## Adjusting the biaxial strain in the (010) plane to reach a target density in PtMo (Pmma)

At which biaxial strain in the (010) plane does the density of PtMo (Pmma) come to 16.053 g/cm³, within 0.030 g/cm³? This is found out here by a series of calculations with PBEsol, carried out in the unnamed plane-wave code. It should be kept in mind that runs are possible at 0, +0.75, +1.5 and +2.25 % and at no other settings.

At 0 %, the first run gives 16.243 g/cm³. A value that is too high has been obtained. As stretching a crystal usually lowers its density, the next run is made at +1.5 %. This run yields 15.893 g/cm³. If a straight line is drawn through the last two results, the target is reached at about +0.81 %. The run is made at the nearest available setting, +0.75 %, and gives 16.070 g/cm³. This is within the tolerance, so the search is complete.